This search covers 13 crystals with the rock-salt structure. We seek a Young's modulus of 88 GPa within 10 GPa. Each candidate is calculated in turn with LDA in CP2K 2026.2.

For each candidate, the mean nearest-neighbour distance is known from earlier calculations. The values are as follows.

```json
[
  {"candidate": "YS", "mean nearest-neighbour distance (Å)": 2.7007},
  {"candidate": "ZnO", "mean nearest-neighbour distance (Å)": 2.1151},
  {"candidate": "ScS", "mean nearest-neighbour distance (Å)": 2.5467},
  {"candidate": "ZrN", "mean nearest-neighbour distance (Å)": 2.2609},
  {"candidate": "SnC", "mean nearest-neighbour distance (Å)": 2.3486},
  {"candidate": "CuO", "mean nearest-neighbour distance (Å)": 2.0743},
  {"candidate": "SnTe", "mean nearest-neighbour distance (Å)": 3.1255},
  {"candidate": "FeO", "mean nearest-neighbour distance (Å)": 2.0963},
  {"candidate": "BN", "mean nearest-neighbour distance (Å)": 1.7326},
  {"candidate": "CaSe", "mean nearest-neighbour distance (Å)": 2.9087},
  {"candidate": "ZrC", "mean nearest-neighbour distance (Å)": 2.3171},
  {"candidate": "PbTe", "mean nearest-neighbour distance (Å)": 3.1762},
  {"candidate": "ZrAs", "mean nearest-neighbour distance (Å)": 2.6827}
]
```

For crystals with the rock-salt structure, mean nearest-neighbour distance and Young's modulus mostly move in opposite directions in earlier results. A larger mean nearest-neighbour distance therefore suggests a lower Young's modulus. The search begins with ZrN, which gives 428 GPa. Since the value is too high, we try CaSe. Its mean nearest-neighbour distance of 2.9087 Å is larger. The result is 95 GPa. This is the crystal sought. In total, two runs were made.